**Which share of Se replaced by S gives MoTeSe (single layer) the wanted mean nearest-neighbour distance**

This exercise finds the share of Se replaced by S giving MoTeSe (single layer) a mean nearest-neighbour distance of 2.5364 Å, within 0.0040 Å. All runs are PET-MAD-S 1.6 calculations in UPET 0.3.1. The choice of settings is limited to 0, 33.3, 66.7 and 100 %.

Starting at 33.3 % gives 2.5484 Å. Since the value is too high and the direction is unknown, we try 0 %. This gives 2.6059 Å. The wrong direction was taken. On the other side, at 100 %, the result is 2.5268 Å. We now know the answer lies between 33.3 % and 100 %. At 66.7 % the result is 2.5378 Å. The result lies within the tolerance, and the target of 2.5364 Å is met after four runs. An interpolation between the runs places exactly 2.5364 Å at about 70.9 %.